## Searching crystals of space group P6_3mc for a target volume per atom

Which of 13 crystals of space group P6_3mc reaches a volume per atom of 23.2 Å³ within 0.7 Å³? I address this with rev-vdW-DF2 calculations in Quantum ESPRESSO 7.5, one candidate after another.

The mean atomic mass is already known for every candidate and is listed below.

```
candidate  mean atomic mass (u)
ZrS2                       51.8
PbSe                      143.1
MoTeSe                    100.8
PbCl2                      92.7
ReSeS                      99.1
WTeS                      114.5
PbI2                      153.7
SnSe2                      92.2
PbBr2                     122.3
PbS                       119.6
GeSn4C3                    72.9
MoSeS                      69.0
ReTeS                     115.3
```

I guide the selection by a trend seen in earlier results for crystals of space group P6_3mc: a higher mean atomic mass mostly comes with a larger volume per atom.

I begin with PbS and find a volume per atom of 26.9 Å³. With the result above the target, I move to MoTeSe, whose mean atomic mass of 100.8 u is lower. The calculation gives 22.9 Å³. I therefore take this crystal as the one I was looking for, since its result meets the target within the tolerance. In total I made two runs.